The aim is to find, among 14 crystals of space group Cmmm that contain oxygen, one whose mean nearest-neighbour distance is 1.93 Å to within 0.01 Å. Each candidate is calculated in turn with rigid-ion Morse, using LAMMPS.

The table below lists the mean atomic mass of each candidate, which is already known.

```json
[
  {"candidate": "ZrSiGe2O8", "mean atomic mass (u)": 32.71},
  {"candidate": "Ti3GeO8", "mean atomic mass (u)": 28.69},
  {"candidate": "Zr3GeO8", "mean atomic mass (u)": 39.52},
  {"candidate": "MgZnO2", "mean atomic mass (u)": 30.42},
  {"candidate": "Sr3ZrSn2O9", "mean atomic mass (u)": 49.03},
  {"candidate": "Si3GeO8", "mean atomic mass (u)": 23.74},
  {"candidate": "SiGeO4", "mean atomic mass (u)": 27.45},
  {"candidate": "Sr3Ti2SnO9", "mean atomic mass (u)": 41.42},
  {"candidate": "ZrGe3O8", "mean atomic mass (u)": 36.43},
  {"candidate": "BaSr2Zr3O9", "mean atomic mass (u)": 48.68},
  {"candidate": "Ba3Ti2SnO9", "mean atomic mass (u)": 51.36},
  {"candidate": "GeSnO4", "mean atomic mass (u)": 42.56},
  {"candidate": "Ba2SrTi3O9", "mean atomic mass (u)": 43.32},
  {"candidate": "Sr3ZrTi2O9", "mean atomic mass (u)": 39.59}
]
```

Past results for crystals of space group Cmmm that contain oxygen point the way: a higher mean atomic mass has mostly come with a larger mean nearest-neighbour distance, and the choice follows from that. The search begins with BaSr2Zr3O9. Its mean nearest-neighbour distance is 2.25 Å. The value lies above the target, and Ti3GeO8, whose mean atomic mass of 28.69 u is lower, is tried next. The result is 1.93 Å. With that, the crystal we were after is found, after two runs.